Which of 12 crystals that contain germanium has a mean nearest-neighbour distance of 2.46 Å, within 0.03 Å? We calculate the mean nearest-neighbour distance for one candidate at a time, with PBEsol in GPAW 26.7.0.

The mean atomic mass is already known for every candidate. The table lists it.

```
candidate     structure  mean atomic mass (u)
MgGeAsP      I2_12_12_1                    51
Ge7Sn3Pb2            Cm                   107
CoPdGe2            P2_1                    78
W3Si5Ge              C2                    85
Co2NiPtGe4           Pm                    83
Au2GeSe3             Cm                   117
Si2Ge3SnC6           Cm                    39
NbMoGe4          P4/mmm                    80
GeSn2C3            C2/m                    58
Zr3Co3SiGe2       P-62m                    69
Ge15Pb             P3m1                    81
Ge5C3              Pmm2                    50
```

The mean atomic mass helps us here. In earlier results for crystals that contain germanium, crystals with a higher mean atomic mass mostly also had a larger mean nearest-neighbour distance. The search begins with MgGeAsP, which gives 2.42 Å. The result is too low. A crystal with a higher mean atomic mass should help. We choose GeSn2C3, at 58 u, and get 1.85 Å. Against the rule of thumb, GeSn2C3 takes us away from the target. The mean atomic mass is not the only factor. The search continues. Because the last value is too low, the next candidate should have a higher mean atomic mass. Ge7Sn3Pb2, at 107 u, is chosen and yields 2.56 Å. The value is above the target. Next comes W3Si5Ge, whose mean atomic mass is lower at 85 u. The result is 2.56 Å. This is too high. So we pick a crystal with a lower mean atomic mass: CoPdGe2, with 78 u. It gives 2.40 Å. A linear estimate through the two most recent results gives a mean atomic mass of about 81 u. Of the candidates still available, Ge15Pb lies nearest at 81 u, and its result is 2.47 Å. It is within the tolerance, so the search ends with this crystal.